Calculations with PBE+D3(BJ) in VASP 6.6.1 were used to find the biaxial strain in the (0001) plane giving Nb3WSeS7 (P3m1) a mean nearest-neighbour distance of 2.463 Å, within 0.001 Å. Runs were possible only at the following settings: -0.5, 0, +0.5 and +1 %.

A first run at 0 % gave 2.460 Å.
The next setting, +0.5 %, was chosen on the side indicated by the fact that stretching a crystal usually moves its atoms apart, as the value so far was too low. It gave 2.463 Å.
The value lay within the tolerance, which ended the search.